I want to know at which thickness of a film with (100) faces the electron affinity of BaAl2Te4 (I422) reaches 3.311 eV, within 0.020 eV. I answer this with rev-vdW-DF2 calculations in CP2K. The crystal structures were relaxed beforehand with PBEsol, not with the method used here. The available runs cover 4.2, 8.5, 12.7 and 16.9 Å and nothing in between.

My first calculation is at 12.7 Å. It gives 3.681 eV. That is too high, and one run does not tell me which way to go, so I try 4.2 Å next. It gives 3.300 eV. That is close enough, so no further runs were needed.